# Finding the biaxial strain in the (001) plane that gives In2SeS (Pmn2_1) the in-plane stress we want

Our goal here is an in-plane stress of -0.310 GPa for In2SeS (Pmn2_1), within 0.060 GPa. We vary the biaxial strain in the (001) plane and calculate each setting with PBE in VASP. Here the calculations cover -1.6, -0.8, +0.8 and +1.6 % and no other settings.

Running first at +0.8 %, we get 0.291 GPa. Right now we are too high. Here the physics helps: more stretching needs more tensile stress. That points us to -0.8 %, which gives -0.315 GPa. We now hit -0.310 GPa within the tolerance, which finishes the search after two runs.